Dependence of the strain normal to the plane of ZnAlInTe2S2 (C2) on biaxial strain in the (100) plane

For ZnAlInTe2S2 (C2), we seek the biaxial strain in the (100) plane at which the strain normal to the plane comes to 0.823 % within 0.200 %, using PET-OMat-S calculations in UPET. Calculations are available only at -1.6, -0.8, +0.8 and +1.6 %, so the answer must be chosen from these settings.

Starting at +0.8 % gives −0.756 %. It is known that a crystal that is stretched in a plane usually gets thinner across it. The present value is too low, so the search moves to −0.8 % and obtains 0.801 %. The result is within the tolerance, which ends the search after two runs.